Goal: among 12 crystals of three elements, find one with a Debye temperature of 135 K within 10 K. Each candidate is calculated in turn with PET-MAD-S 1.6 using UPET.

Each candidate's volume per atom, known from earlier calculations, is shown in the table.

```
candidate	structure	volume per atom (Å³)
Ge2SnC3	Imm2	13.24
Ge2SnN4	I-42d	12.45
RuMoGe	P-6m2	14.56
Al2CuIr	P4/mmm	13.24
Ga2SbP	P-4m2	24.32
Sc3GaN4	Pmmm	10.88
GeSnPb4	P3m1	37.26
YGaN2	R-3m	11.93
Na4H3F	Pm-3m	12.99
ScTiIr4	F-43m	16.20
AlW2Mo	Imm2	15.57
TiRu2W	P4/mmm	14.61
```

Among crystals of three elements, earlier results show that a larger volume per atom mostly goes with a lower Debye temperature, and the choice follows this. The first candidate is Na4H3F, and its Debye temperature comes out as 513 K. That is too high, so a crystal with a larger volume per atom is next: Ga2SbP, whose volume per atom is 24.32 Å³. It gives 312 K. From the last two results, a straight line points to a volume per atom near 34.30 Å³. Running GeSnPb4, at 37.26 Å³, gives 138 K. This is the crystal that was looked for. It meets 135 K, and the search needed three runs.